At what strain along [001] under uniaxial stress does LaN (rock salt) reach a density of 7.215 g/cm³, within 0.008 g/cm³? To find out, I run calculations with LDA in Quantum ESPRESSO. The calculations can be set up at -2.4, -1.2, 0, +1.2 and +2.4 %, and at no other settings.

I start at +2.4 %, which gives 7.061 g/cm³. The value so far is too low. Since stretching a crystal usually lowers its density, the next run moves to +1.2 %, which gives 7.106 g/cm³.

A straight line through the last two runs reaches the target at about -1.7 %. The nearest available setting is -1.2 %, which gives 7.181 g/cm³. From the last two runs, a linear estimate gives -2.3 %. The closest setting available is -2.4 %, and it gives 7.217 g/cm³. That is close enough to the target of 7.215 g/cm³, and the search stops after four runs.